This example asks at which thickness of a film with (001) faces the electron affinity of MgC2 (I4/mmm) equals 4.1 eV, to within 0.1 eV. We answer it by calculations in GPAW with r2SCAN. Calculations are available only at the following settings: 8.4, 11.2, 14.1 and 16.9 Å.

Our starting point is 11.2 Å, which gives 4.3 eV. Too high, then. One result alone does not show the direction, so the next run is at 8.4 Å. The result is 4.1 eV. That is close enough to 4.1 eV, and the search stops after two runs.